Finding the biaxial strain in the (0001) plane that gives GaGe2SbTe5 (P3m1) a set volume per atom

The task: find the biaxial strain in the (0001) plane that gives GaGe2SbTe5 (P3m1) a volume per atom of 28.071 Å³, within 0.050 Å³. We calculate with rev-vdW-DF2 in Quantum ESPRESSO. Only a fixed set of settings is available: -2, -1, 0, +1 and +2 %.

We start at 0 %. The result is 28.311 Å³.
Physics points the way here: stretching a crystal usually gives it more volume. With the value too high, we pick -2 %. The result is 27.760 Å³.
The last two runs give a linear estimate of about -0.9 %. We choose -1 %, the closest setting, and find 28.041 Å³.
This lies within the tolerance of the target, so the search ends.